### ZnCdO2 (R3m): adjusting biaxial strain in the (11-20) plane to obtain a required strain normal to the plane

The strain normal to the plane of ZnCdO2 (R3m) is to be brought to 0.544 %, within 0.100 %, by adjusting the biaxial strain in the (11-20) plane. All runs use PBE+D4 in CP2K. Calculations are available only at the following settings: -1, -0.5, +0.5 and +1 %.

The run at +1 % returns -1.155 %. At this stage the result is too low. It is known that a crystal that is stretched in a plane usually gets thinner across it. The search therefore moves to -0.5 %, where the value is 0.609 %.

This meets the target within the tolerance. The search concludes after two runs. Interpolation between the calculated points gives about -0.445 % for a value of exactly 0.544 %.